## The minimum direct gap across crystals of space group P1: a search for a set value

The aim is to identify, among 11 crystals of space group P1, a crystal whose minimum direct gap is 0.599 eV within 0.100 eV. Candidates are calculated sequentially with PBEsol, using Quantum ESPRESSO 7.5. Earlier calculations give the following values of formation energy for the candidates.

| candidate | formation energy (eV/atom) |
|---|---|
| TiSi2GeN4O2 | −1.49 |
| Mg3ZnSi4N8 | −1.21 |
| AlGaIn2Te6 | −0.28 |
| Li2ZnGeTe2Se2 | −0.60 |
| Mg4SiGeSn2N8 | −0.68 |
| Ga3In2AsN4 | −0.22 |
| GaIn5As2P4 | −0.22 |
| La3Y3TaNbO14 | −3.46 |
| Mg4Si2GeSnN8 | −0.93 |
| K2Li8NbSbO10 | −2.06 |
| SiGe2CN4O2 | −0.73 |

Among crystals of space group P1, a higher formation energy has in earlier results mostly gone with a smaller minimum direct gap, and the choice is made accordingly.

Starting with Mg4SiGeSn2N8, the calculated minimum direct gap is 1.845 eV. As the result lies above the target, GaIn5As2P4 is chosen next for its higher formation energy of −0.22 eV/atom. It yields 0.362 eV. The last two results, taken on a straight line, reach the target at a formation energy of approximately −0.29 eV/atom. The candidate closest to this value is AlGaIn2Te6 (−0.28 eV/atom), for which the result is 0.590 eV. This meets the target within the tolerance, and the crystal sought is thus identified.